Which of 16 crystals that contain tin has a band gap of 0.41 eV, within 0.10 eV? We calculate the band gap one candidate at a time with LDA in GPAW.

The volume per atom of each candidate is known from earlier calculations and is listed in the following table.

| candidate | structure | volume per atom (Å³) |
|---|---|---|
| WSnO5 | I4mm | 17.9 |
| Ge5Sn | I-4m2 | 24.1 |
| KSnP | P6_3mc | 27.5 |
| GeSn | P-3m1 | 27.7 |
| Si2Sn | I-4m2 | 23.9 |
| SrTiSnPbO6 | I-4 | 12.2 |
| Hf2GeSnO8 | Cmm2 | 11.3 |
| SiSnC2 | P-6m2 | 16.2 |
| Li6Zn2Ir6GeSn | Fmm2 | 13.2 |
| SnPb2S3 | P-3m1 | 24.2 |
| ZrHfNi2Sn2 | R3m | 17.9 |
| Si5Ge3Sn4 | Cm | 26.6 |
| Ni2Sn | P6_3/mmc | 13.0 |
| Zn2SiSnO6 | R3 | 9.5 |
| SnF2 | fluorite | 15.5 |
| Li2AgAuSn2 | P-6m2 | 18.4 |

For crystals that contain tin, earlier results indicate that the band gap is mostly smaller where the volume per atom is larger, and the search made use of this. The search starts with Zn2SiSnO6, for which the band gap is 2.40 eV. This is too high, so a crystal with a larger volume per atom comes next: Li2AgAuSn2, whose volume per atom is 18.4 Å³. It gives 0.00 eV. The straight line through the last two points reaches the target at a volume per atom near 16.9 Å³, and SiSnC2, whose volume per atom of 16.2 Å³ is closest among those left, yields 0.48 eV. Its value matches the target of 0.41 eV within the tolerance, so this crystal is the one the search was looking for.